The target is a band gap of 2.148 eV within 0.100 eV. Candidates are 11 crystals of three elements, calculated successively with LDA in GPAW. Before these calculations, each structure was relaxed with PBEsol. The mean atomic mass, already known, is listed for each candidate:

| candidate | structure | mean atomic mass (u) |
|---|---|---|
| MgZn2O3 | P6_3mc | 33.8 |
| NbAlO4 | P-4m2 | 30.6 |
| Si3Sn3P8 | P-6 | 49.2 |
| AlGaO3 | R-3c | 28.9 |
| BiSbSe3 | C2/m | 113.5 |
| GeSnSe2 | Pm | 87.3 |
| Mg3ZnO4 | Pm-3m | 25.3 |
| WMoC2 | P6_3/mmc | 76.0 |
| CuSbS2 | Pnma | 62.4 |
| Ba2GeTe3 | P-3m1 | 121.7 |
| GaAl3N4 | Cm | 25.8 |

Earlier results for crystals of three elements show that a higher mean atomic mass mostly goes with a smaller band gap, which guides the choice. For AlGaO3, the first candidate, the band gap is 2.996 eV. Too high. A higher mean atomic mass is needed, so Si3Sn3P8 (mean atomic mass 49.2 u) is calculated, giving 0.000 eV. A linear estimate places the target near a mean atomic mass of 34.6 u. The closest remaining candidate, MgZn2O3 at 33.8 u, yields 1.326 eV. Since the value lies below the target, we turn to NbAlO4, whose mean atomic mass is lower at 30.6 u. It gives 2.221 eV. With this result, the crystal matching 2.148 eV is found.